The shear modulus of crystals that contain potassium and the search for a target value

Which of 14 crystals that contain potassium has a shear modulus of 29 GPa, within 3 GPa? To answer this, we run PBE calculations in the unnamed plane-wave code, one candidate at a time.

Earlier calculations supply the formation energy for all candidates, and I list them here.

```
candidate          formation energy (eV/atom)
KLaZrTiO6 (P2/m)                       -3.068
K2NaAlP2 (Ibam)                        -0.573
KHf2BiO6 (C2/m)                        -2.518
K3IBr2 (P-3m1)                         -1.751
CsKPdBr4 (Pmmm)                        -1.287
Cs3KPt2C4 (P3m1)                       -0.125
K2TaAsO6 (Fm-3m)                       -1.927
KBa4Bi3O (I4/mcm)                      -1.266
KSn2BiO6 (C2/m)                        -1.409
CsK3Pt2C4 (P3m1)                       -0.128
RbKCu2O3 (R-3m)                        -0.761
K2Au2GeSe4 (Fddd)                      -0.642
KYS2 (R-3m)                            -1.920
K2SiPbTe4 (C2/m)                       -0.413
```

To choose the next candidate, I rely on earlier results for crystals that contain potassium: those with a higher formation energy mostly have a lower shear modulus.

1. Our first calculation treats CsKPdBr4 and gives a shear modulus of 5 GPa.
2. Since the last value is too low, the next candidate is KYS2, with a lower formation energy of -1.920 eV/atom. We obtain 28 GPa.

That is close enough to 29 GPa, and the search ends with this crystal.